Calculations with HSE06 in VASP 6.6.1 are used to find the share of Sr replaced by Ba at which SrS (rock salt) attains a band gap of 3.480 eV, to within 0.020 eV. Before these calculations, the structures had been relaxed using PBE. Calculations are available only at the settings 0, 25, 75 and 100 %.

The search begins at 75 %, where the result is 3.134 eV.

To learn which way to move from a value below the target, a second calculation is carried out at 100 %. It gives 3.056 eV.

Reversing the direction of the last step, the next run at 25 % gives 3.287 eV.

The value moved toward the target without reaching it, and the search continues further at 0 %, which gives 3.468 eV.

The target of 3.480 eV is thereby met within the tolerance, and the search ends after four runs.